Our goal is a volume per atom of 16.008 Å³ for K3CoF6 (Fm-3m), within 0.200 Å³, and the setting we can change is the share of K replaced by Na. We find it by running SevenNet-0 calculations in SevenNet 0.13.0. We cannot choose any setting we like here. The only ones we can run are 0, 33.3, 66.7 and 100 %.

To start, we run the calculation at 0 %. It gives 16.795 Å³. With 66.7 %, the next run gives 16.070 Å³. We chose this setting because the first run, made at one end of the range, gave a value that was too high, which leaves only the settings on one side. Because this is within the tolerance, the search is finished after two runs.